The aim here is to find the strain along [100] under uniaxial stress at which the transverse strain of ZrHfSi2O8 (C222) equals 0.170 % to within 0.030 %. The calculations use PBE as implemented in the unnamed code. Calculations are available only at -1, -0.5, +0.5 and +1 %.

The first run, at +0.5 %, gives -0.165 %. So far the value is too low. It is known that a crystal that is stretched in one direction usually shrinks across it. The next run accordingly used -1 % and obtained 0.335 %. A linear estimate from the last two runs places the target near -0.51 %. The closest setting that can be used is -0.5 %, and it yields 0.167 %. The result is close enough to 0.170 % to lie within the tolerance, so the search stops here.